Finding the pressure that gives Cr3MoO8 (Cmmm) a wanted density

Using PBE in Quantum ESPRESSO, the density of Cr3MoO8 (Cmmm) is calculated at several values of the pressure until it comes to 5.21 g/cm³, within 0.01 g/cm³. Possible runs are restricted to the settings 0, 1.5, 3 and 6 GPa.

Run 1 is at 0 GPa. It gives 5.14 g/cm³.
So far the result is too low. From physics we know that pressure raises the density. Following that, the next run is at 1.5 GPa, which gives 5.17 g/cm³.
The linear estimate from the last two runs is about 3.5 GPa. The nearest setting that can be used is 3 GPa. It gives 5.21 g/cm³.
That is close enough to the target 5.21 g/cm³, and the search ends after three runs.

All runs from this search are collected below in the order they were carried out.

| pressure (GPa) | density (g/cm³) |
|---|---|
| 0 | 5.14 |
| 1.5 | 5.17 |
| 3 | 5.21 |